The question is at which biaxial strain in the (111) plane the volume per atom of MnNiRhSn (F-43m) reaches 14.986 Å³, within 0.030 Å³. We answer it with PET-OMat-S calculations in UPET. For this question, the choice is limited to 0, +1, +2 and +3 %, since those are the only settings at which runs are possible.

We start at 0 %. This gives 14.811 Å³. At this point the result is too low. It is known that stretching a crystal usually gives it more volume. Following that, the next run uses +2 %, and the value there is 15.203 Å³. A linear estimate from the last two runs puts the target near +0.9 %. We run at +1 %, the closest available setting, and get 15.000 Å³. This is acceptably close to the target of 14.986 Å³, so the search is complete.